Using rev-vdW-DF2 in CP2K, we calculate the effective electron mass of 10 crystals of three elements one by one until one comes within 0.030 mₑ of 0.126 mₑ. The crystal structures had been relaxed with PBEsol before these calculations. Here is the minimum direct gap of each candidate, taken from earlier calculations.

| candidate | structure | minimum direct gap (eV) |
|---|---|---|
| AlBP2 | P3m1 | 1.280 |
| Bi2TeO6 | Cmce | 1.273 |
| ZrSi2N4 | R3m | 2.215 |
| Al2GaAs3 | Imm2 | 1.367 |
| ZrHfO4 | P2_1/m | 4.530 |
| HfGeO4 | I4_1/a | 4.383 |
| Si4SnC5 | P3m1 | 2.507 |
| ZrSi2O6 | C2 | 5.308 |
| ZnPb2Se3 | P3m1 | 1.248 |
| Al2SbAs | P3m1 | 0.336 |

For crystals of three elements, earlier results suggest that the minimum direct gap and the effective electron mass tend to rise together: a larger minimum direct gap mostly means a larger effective electron mass. That guides which candidate to try. The first candidate is ZnPb2Se3, and its effective electron mass comes out as 0.414 mₑ. Too high, so the next candidate should have a smaller minimum direct gap. We take Al2SbAs (0.336 eV) and get 0.106 mₑ. This crystal meets the target of 0.126 mₑ within the tolerance, and the search ends.